Workflow record: band gap of TaCu3S4 (P-43m) controlled by share of S replaced by Se

The aim was to find the share of S replaced by Se at which the band gap of TaCu3S4 (P-43m) reached 1.89 eV, within 0.02 eV. Calculations with PBEsol in VASP 6.6.1 were used to answer this. Runs were possible only at the following settings: 0, 25, 50, 75 and 100 %.

At 50 %, the first run gave 1.65 eV. As the value fell short of the target and one run could not show the direction, a second run was made at 25 %. It returned 1.77 eV. Following a straight line through the last two points, the target was expected at about 0 %. The next run, at 0 %, gave 1.89 eV. The tolerance was met at this point, and the search ended.

The complete set of runs, in the order they were submitted, is given in the table that follows.

\begin{tabular}{lr}
\hline
share replaced (\%) & band gap (eV) \\
\hline
50 & 1.65 \\
25 & 1.77 \\
0 & 1.89 \\
\hline
\end{tabular}